We search 11 crystals of space group Pmmm for a volume per atom of 11.87 Å³, with a tolerance of 0.20 Å³. Candidates are calculated one by one using r2SCAN+rVV10 in VASP 6.6.1.

Below, the candidates are listed with their known mean atomic mass.

```
candidate    mean atomic mass (u)
TiAlCoMo                    57.43
FePd2Pt                    115.94
Al4CoNi2Cu                  43.47
YScAl2N4                    30.48
Al4CoNi2Ir                  59.56
ZrWSi2                      82.81
Ti3TaSi4                    54.61
SiGe3O8                     31.16
Ti3NbSi2Ge2                 54.74
Ti3WSi4                     54.97
HfTiSiGe                    81.77
```

Among crystals of space group Pmmm, a higher mean atomic mass has mostly gone with a larger volume per atom in earlier results. The search uses this to choose candidates.

For FePd2Pt, the first candidate, the calculation gives 14.39 Å³. The value is too high. ZrWSi2, with a lower mean atomic mass of 82.81 u, comes next and gives 15.87 Å³. With ZrWSi2 the result got worse, contrary to the rule of thumb. This shows that the mean atomic mass is only a rough guide. We continue. Since the value is above the target, the next choice is Al4CoNi2Cu, whose mean atomic mass is lower at 43.47 u. The result is 11.81 Å³. This crystal meets the target of 11.87 Å³, and the search stops here.